The question is at which thickness of a hydrogen-capped film with (001) faces the minimum direct gap of Si (diamond) reaches 1.875 eV, within 0.040 eV. This is answered by calculations with r2SCAN in VASP. Structural relaxation was done separately with PBEsol, and the relaxed structures were used as input. The available settings are limited to 5.4, 6.8, 8.2 and 9.5 Å.

The initial run was done at 5.4 Å and yields 2.276 eV. 6.8 Å was taken next, giving 1.898 eV. This follows because the first run, made at an extreme setting, was too high, so only settings on one side were left. That lies within the tolerance, and no further runs were needed.